Among 11 crystals that contain carbon, we look for a minimum direct gap of 2.6 eV, give or take 0.2 eV. The candidates are calculated one after another using G0W0@PBEsol in VASP. Structural relaxation was done in a separate step with PBE, ahead of these calculations.

The table below gives the known mean atomic mass of each candidate.

| candidate | mean atomic mass (u) |
|---|---|
| GeC7 (P-43m) | 20 |
| Si5PbC6 (P3m1) | 35 |
| Al2CS (R3m) | 25 |
| Si3CO8 (Cmmm) | 19 |
| SiPbC2 (P3m1) | 65 |
| Cs2PtC2 (P-3m1) | 97 |
| SiC7 (P-43m) | 14 |
| SiC (zinc blende) | 20 |
| ZrSiC2 (R3m) | 36 |
| LiC (Immm) | 9 |
| Si5SnC6 (R3) | 28 |

Earlier results for crystals that contain carbon show that those with a higher mean atomic mass mostly have a smaller minimum direct gap. We use this to guide the choice.

First up is SiC7. Its minimum direct gap is 4.0 eV. With the result above the target, the next choice is ZrSiC2, which has a higher mean atomic mass of 36 u. Its result is 1.4 eV. From a straight line through the last two points, the target should sit at a mean atomic mass of about 26 u. Al2CS, at 25 u, is the closest one left and gives 2.7 eV. That lies close enough to 2.6 eV, so this is the crystal the search was meant to find.